The aim is to find the pressure at which the lattice parameter a of SnO2 (rutile) reaches 4.784 Å within 0.007 Å. Each run uses PET-OMat-S in UPET 0.3.1. Only the settings 0, 5, 10 and 15 GPa are available for calculation.

The search starts at 0 GPa, which gives 4.837 Å.

The search has so far given a value that is too high. We used the fact that pressure usually shortens the lattice parameters to choose the next setting. That setting is 5 GPa. The result is 4.781 Å. The target is met within the tolerance. The search ends with this run.